Of 10 crystals of space group Fm-3m that contain platinum, which reaches a maximum zone-centre phonon frequency without LO shift of 205 cm⁻¹, within 6 cm⁻¹? Calculations with PET-OMat-S in UPET answer this, one candidate at a time. The table gives the mean nearest-neighbour distance of every candidate from earlier calculations.

| candidate | mean nearest-neighbour distance (Å) |
|---|---|
| Li2PtCl6 | 2.5632 |
| FeNi6Pt | 2.5421 |
| MnFePt6 | 2.7697 |
| MnNi6Pt | 2.5514 |
| Ag2PtCl6 | 2.5530 |
| CoNi6Pt | 2.5344 |
| Au7Pt | 2.9186 |
| NiCu6Pt | 2.5863 |
| AgPt7 | 2.8130 |
| Cu6PtAs | 2.6403 |

Earlier results for crystals of space group Fm-3m that contain platinum show that a larger mean nearest-neighbour distance mostly goes with a lower maximum zone-centre phonon frequency without LO shift. This guides the choice of candidates. For NiCu6Pt, the first candidate, the maximum zone-centre phonon frequency without LO shift is 259 cm⁻¹. Too high. Next is a crystal with a larger mean nearest-neighbour distance: MnFePt6, at 2.7697 Å. It gives 205 cm⁻¹. The result is within the tolerance. This crystal is the one sought, found after two runs.